For Si5Ge (C2/m), we want the strain along [010] under uniaxial stress that gives a uniaxial stress of -1.883 GPa within 0.300 GPa. Calculations with PET-OMAD-S in UPET 0.3.1 settle this. Runs are possible only at the following settings: -2, -1, +1 and +2 %.

At +2 %, the first result is 2.335 GPa. So far the result is too high, and more stretching needs more tensile stress. That points to -1 % as the next setting. It gives -1.361 GPa. The last step went the right way but not far enough, so we go further, to -2 %. It gives -2.749 GPa. No setting meets the target of -1.883 GPa. The neighbouring settings -2 % and -1 % give results on either side of it, but neither falls within the tolerance. The closer one is -1 %, with -1.361 GPa. A straight line between the two results reaches the target at about -1.4 %.